This search fixes the share of C replaced by Cl for which NbC (rock salt) reaches a lattice parameter a of 4.445 Å, give or take 0.007 Å. Calculations: PBEsol, VASP 6.6.1. The only settings we can calculate are 0, 6.25, 12.5 and 25 %.

Starting point 6.25 %. Result: 4.497 Å. The result lies above the target. To find out which way to go, we run at 25 % and get 4.594 Å. The last change takes us further off. A run at 0 %, on the other side, yields 4.448 Å. That lies close enough to 4.445 Å, and the search ends after three runs.